This search covers 12 crystals of space group P3m1 that contain phosphorus. The target density of states near the Fermi level is 0.56 states/eV per atom, within 0.02 states/eV per atom. Candidates are calculated one after the other with PBEsol in SIESTA 5.4.2. Table: volume per atom for each candidate, from earlier calculations.

| candidate | volume per atom (Å³) |
|---|---|
| AlBiAsP | 27.715 |
| AlB2AsP2 | 14.821 |
| InB2As2P | 17.362 |
| AlSbAsP | 26.866 |
| Ga2PN | 15.800 |
| GaAuAsP | 21.852 |
| MnMoAsP | 14.233 |
| Ga2InSb2P | 28.114 |
| Ga2InBi2P | 30.105 |
| MnWAsP | 14.300 |
| ZnSiP2 | 19.180 |
| In2SbP | 30.339 |

For crystals of space group P3m1 that contain phosphorus, earlier results link volume per atom and density of states near the Fermi level. A larger volume per atom mostly comes with a lower density of states near the Fermi level. The choice below follows this.

Run 1 is for InB2As2P. It gives 0.08 states/eV per atom. This is too low. The next choice is MnMoAsP, whose volume per atom is smaller, at 14.233 Å³. It gives 0.56 states/eV per atom. The result is within the tolerance. This crystal is the answer. The search took two runs.